Finding the biaxial strain in the (001) plane that gives GaAl3N4 (C2/m) a chosen band gap

Calculations with PBEsol in VASP seek the biaxial strain in the (001) plane at which the band gap of GaAl3N4 (C2/m) equals 2.60 eV, within 0.03 eV. The possible settings are -2, -1, 0, +1 and +2 %. Values between them were not calculated.

The first run is made at 0 %. The result is 2.72 eV. This is too high. One run does not show which way to go. A second run is made at −2 %. It gives 2.96 eV. A linear estimate from the last two runs puts the target near +1.0 %. The closest setting is +1 %, which gives 2.58 eV. This is within the tolerance, and the search ended.